For Al2B4P3N3 (Cm), the biaxial strain in the (001) plane was sought at which the volume per atom equalled 12.49 Å³ to within 0.03 Å³. All runs used PBE+D3(BJ) in VASP. No runs could be made outside the settings -3, -2, -1 and 0 %.

The search started at 0 %, which gave 12.73 Å³.

The last result was too high. The next setting, −1 %, was chosen on the side indicated by the fact that stretching a crystal usually gives it more volume. It gave 12.51 Å³.

The target of 12.49 Å³ was met at −1 %, with 12.51 Å³, after two runs.